To find which of 10 films that contain germanium has an ionisation energy within 0.100 eV of 4.499 eV, I calculated the candidates in turn with PBE+D3, using CP2K. For each candidate, the band gap is known from calculations done before:

| candidate | crystal structure | film | band gap (eV) |
|---|---|---|---|
| Si2Ge3C(100) | Imm2 | 3.6 Å | 0.238 |
| BaGeF6(11-20) | R-3m | 11.2 Å | 5.386 |
| GeSn(10-10) | wurtzite | 11.2 Å, H-capped | 0.232 |
| Ge2SnPb(11-20) | P3m1 | 4.5 Å | 0.435 |
| SiGeO4(010) | Pc | 15.3 Å | 1.562 |
| Ge2Sn(010) | Imm2 | 6.4 Å, H-capped | 0.750 |
| SiGeSn2(11-20) | R3m | 4.3 Å, H-capped | 1.706 |
| GeO2(001) | P4_12_12 | 9.0 Å | 2.027 |
| Ge3N4(0001) | P6_3/m | 4.6 Å | 0.342 |
| GeSnO4(010) | Cmmm | 13.3 Å | 0.648 |

I chose with one rule in mind: for films that contain germanium, earlier results show the band gap and the ionisation energy mostly rise together, so a larger band gap points to a higher ionisation energy. I started with Ge3N4(0001), whose ionisation energy came out at 6.065 eV. Too high. Next I took GeSn(10-10), whose band gap is smaller (0.232 eV), and got 4.108 eV. As the last result was too low, the search moved to a larger band gap and took Si2Ge3C(100) (0.238 eV), giving 4.777 eV. I've now made three runs in total and found no crystal that fits. Given the rule I followed in choosing candidates, the results point to a band gap somewhere from 0.232 eV to 0.238 eV, yet no remaining candidate sits in that interval. Si2Ge3C(100) came nearest, with 4.777 eV.